This section searches 8 crystals of space group I4_1/a that contain oxygen for one with a Grüneisen parameter of 1.026, within 0.020, calculating one candidate at a time with PBEsol in VASP. From earlier calculations, the bulk modulus of every candidate is already known, as listed below.

| candidate | bulk modulus (GPa) |
|---|---|
| CaSeO4 | 85.3 |
| KTcO4 | 22.4 |
| BaMoO4 | 63.4 |
| ZrGeO4 | 223.6 |
| SrMoO4 | 72.0 |
| ZrSiO4 | 243.5 |
| MoPbO4 | 74.7 |
| CaMoO4 | 82.1 |

Guiding the choice is a trend seen in earlier results for crystals of space group I4_1/a that contain oxygen: a higher bulk modulus mostly goes with a smaller Grüneisen parameter.

The first candidate is KTcO4, with a Grüneisen parameter of 1.512. With the value above the target, ZrGeO4 is tried next for its higher bulk modulus of 223.6 GPa. The result is 1.021. With this crystal found, the search is complete after two runs.